For Mg6SnTe3S4 (Immm), the biaxial strain in the (001) plane is varied until the density equals 4.404 g/cm³ within 0.004 g/cm³. Each run is a PET-OMAD-S+D3(BJ) calculation in UPET. Calculations can be carried out for -0.5, 0, +0.5 and +1 % only, and at no other setting.

At 0 %, the first result is 4.375 g/cm³.

The current value is too low. Since stretching a crystal usually lowers its density, the next run uses −0.5 %. It gives 4.405 g/cm³.

This satisfies the tolerance, so no further runs are needed. Total: two runs.